The aim is to find, among 13 point defects in crystals that contain selenium, a crystal with a change in volume per atom of 0.670 % within 0.100 %. Candidates are calculated one after another with rev-vdW-DF2 in CP2K.

Earlier calculations give the distance to the site's neighbours for every candidate, as shown in the table.

| candidate | crystal structure | defect | mean distance to neighbours (Å) |
|---|---|---|---|
| TiSnSe2S2 | P2/m | Al-doped, cell of 24 atoms | 2.50 |
| Hf2Se3S | Pm | Te-doped, cell of 24 atoms | 2.89 |
| Cu3AsSe4 | I-42m | Mo-doped, cell of 32 atoms | 2.40 |
| TaWTe2Se2 | P3m1 | 25% I | 2.89 |
| Pt3Se4S2 | P3m1 | Sb-doped, cell of 36 atoms | 2.69 |
| Mo4TeSe3S4 | Pm | 25% Nb | 2.49 |
| TaMo3Se2S6 | Pm | 8.33% As | 2.61 |
| PtSeS | P-3m1 | In-doped, cell of 24 atoms | 2.67 |
| Ge3SnSe3S | Pm | 16.7% Sb | 2.92 |
| TaW3Se8 | Pmm2 | 12.5% Bi | 3.04 |
| Se | P3_121 | Bi-doped, cell of 27 atoms | 2.79 |
| W2TeSe2S | P3m1 | 25% P | 2.40 |
| In2TeSe | R3m | As-doped, cell of 28 atoms | 2.68 |

For point defects in crystals that contain selenium, earlier results suggest that the distance to the site's neighbours and the change in volume per atom tend to rise together. Candidates with a larger distance to the site's neighbours are therefore expected to have a larger change in volume per atom.

For Bi-doped Se, the first candidate, the calculated change in volume per atom is 1.398 %. This is too high, so a crystal with a smaller distance to the site's neighbours is tried next: Sb-doped Pt3Se4S2, whose distance to the site's neighbours is 2.69 Å. It gives 0.676 %. This crystal meets the target within the tolerance, which ends the search after two runs.